# Finding the biaxial strain in the (001) plane that gives TaSbO5 (P2/m) a chosen minimum direct gap

Calculations with PBE in Quantum ESPRESSO are used to find at which biaxial strain in the (001) plane the minimum direct gap of TaSbO5 (P2/m) equals 0.901 eV, within 0.030 eV. Calculations are available only at 0, +0.8, +1.6 and +2.4 %.

Starting at +2.4 %, the result is 0.741 eV.

At the first setting, which lies at the edge of the range, the value was too low. The search continues on the only side left, with +0.8 %, and the result is 1.097 eV.

A linear estimate from the two latest runs gives about +1.68 %. Running at +1.6 %, the closest available setting, yields 0.917 eV.

Since the value is now within the tolerance, no further runs are needed. The search took three runs in all.